**A prescribed minimum direct gap for BaSrZrTiO6 (Pmmm) and the pressure required to reach it**

Calculations with PBE, performed with VASP, are used to establish at which pressure the minimum direct gap of BaSrZrTiO6 (Pmmm) comes to 2.376 eV within 0.006 eV. The settings open to calculation are restricted to 0, 2, 4, 6 and 8 GPa.

The first run, at 0 GPa, gives 2.347 eV. The first run was made at the outermost setting available, and the value it gave lies below the target. Only settings on one side therefore remain, and the next run is made at 4 GPa, which gives 2.408 eV.

A linear estimate from the last two runs places the target at about 1.9 GPa. The run is therefore made at 2 GPa, the nearest available setting, and yields 2.379 eV. This value lies within the tolerance of the target, so the search is concluded after three runs.